Which of 14 crystals that contain sulfur has a density of 4.93 g/cm³, within 0.10 g/cm³? To find out, we calculate the density for one candidate after another with PET-MAD-S 1.6+D3(BJ) in UPET.

The following table lists the mean atomic mass of all candidates, which is already available.

| candidate | mean atomic mass (u) |
|---|---|
| BiSBr (Pnma) | 107 |
| Ge2SnSe3S3 (P31m) | 66 |
| WMoS4 (P-3m1) | 68 |
| Zn3SeS2 (R3) | 57 |
| In4TeSeS2 (P3m1) | 91 |
| ZnCd2S3 (I-4m2) | 64 |
| AlAgSeS (Cc) | 61 |
| In2Sb2SeS (Pm) | 97 |
| AlInS3 (R32) | 48 |
| Al4Te2SeS (P3m1) | 59 |
| Bi2Sb2Te2SeS3 (Pm) | 109 |
| MgZnSeS (P3m1) | 50 |
| MgZn2CdS4 (Pm) | 49 |
| Zn2CdS3 (I-4m2) | 57 |

The choice is guided by a pattern seen in earlier results for crystals that contain sulfur: a higher mean atomic mass mostly comes with a higher density.

For AlAgSeS, the first candidate, the calculation yields 4.56 g/cm³.

Below target. The next choice is WMoS4, with a higher mean atomic mass of 68 u. Its result is 6.31 g/cm³.

From a straight line through the previous two points, the target should correspond to a mean atomic mass near 62 u. ZnCd2S3, with 64 u, is the closest candidate left and comes out at 4.67 g/cm³.

Fitting a straight line through the two most recent results gives a mean atomic mass of about 65 u, and the nearest remaining candidate, Ge2SnSe3S3 at 66 u, yields 4.94 g/cm³.

That matches the target of 4.93 g/cm³ closely enough, and this crystal is the one the search was after.